Sought: one of 15 crystals that contain sodium with an elastic constant C13 of 28 GPa, within 3 GPa. Candidates are calculated one at a time with MACE-MPA-0 in MACE.

The table gives the formation energy of every candidate from earlier calculations.

```
candidate           formation energy (eV/atom)
NaAg7O4 (R-3m)                           -0.33
CsNaI2 (P-3m1)                           -1.50
Na2LiSbO4 (P-6m2)                        -1.46
NaTa2AgO6 (R3)                           -2.49
NaIn2 (I4/mmm)                           -0.11
Na2NbBiO6 (R3)                           -1.93
NaYBi (I4/mmm)                           -0.56
BaNa2SnO4 (P-6m2)                        -1.78
NaCaSb (P4/nmm)                          -0.67
Na2SnBiAsS6 (P3)                         -0.55
NaZr2BiO6 (R3)                           -2.72
Na2SnPbO4 (P-6m2)                        -1.48
Na2TaBiO6 (P4/mmm)                       -1.96
NaBiO3 (R3c)                             -1.25
Na2TaNbO6 (P4mm)                         -2.68
```

Earlier results for crystals that contain sodium show that a higher formation energy mostly goes with a lower elastic constant C13. This guides the choice of candidates.

1. For Na2SnPbO4, the first candidate, the elastic constant C13 is 19 GPa.
2. The value falls short of the target, so the next candidate has a lower formation energy. BaNa2SnO4, at -1.78 eV/atom, gives 19 GPa.
3. The value lies below the target, so Na2TaBiO6 is chosen for its lower formation energy, -1.96 eV/atom. It yields 44 GPa.
4. The last two results, joined by a straight line, suggest a formation energy of about -1.84 eV/atom. The nearest candidate still available is Na2NbBiO6 at -1.93 eV/atom. It gives 30 GPa.

This is within the tolerance, and the search stops at this crystal after four runs.